We ask at which biaxial strain in the (0001) plane the minimum direct gap of KBrO3 (R3m) reaches 3.612 eV, within 0.009 eV, and answer this with calculations using LDA in ABINIT 10.8.3. A prior relaxation with r2SCAN supplies the crystal structures for these calculations. We restrict the runs to 0, +1.2, +2.4 and +3.6 %, and no intermediate settings are computed.

The first run, at +2.4 %, gives 3.726 eV.

The value lies above the target. One run alone does not reveal the direction, so we try +3.6 % next and obtain 3.788 eV.

Drawing a straight line through the two latest results puts the target near +0.2 %. At 0 %, the closest setting on offer, the result is 3.614 eV.

With 3.614 eV at 0 %, the search reaches its target of 3.612 eV after three runs.